To find the biaxial strain in the (0001) plane for which the volume per atom of PdTe2 (CdI2 type) is 24.128 Å³ (within 0.030 Å³), I ran a series of PBEsol calculations in VASP. Only 0, +1.2, +2.4 and +3.6 % can be used as settings.

I started at 0 %, which gives 23.894 Å³. I found the value to be too low. As stretching a crystal usually gives it more volume, the next setting to try was +2.4 %, and it gave 24.341 Å³. A linear estimate from the last two points gives about +1.3 %, so I chose the nearest available setting, +1.2 %. This yields 24.122 Å³. This falls within the tolerance, which ends the search after three runs.

Below, each run mentioned in the text appears in the order in which I performed it.

```
strain (%)  volume per atom (Å³)
0                         23.894
2.4                       24.341
1.2                       24.122
```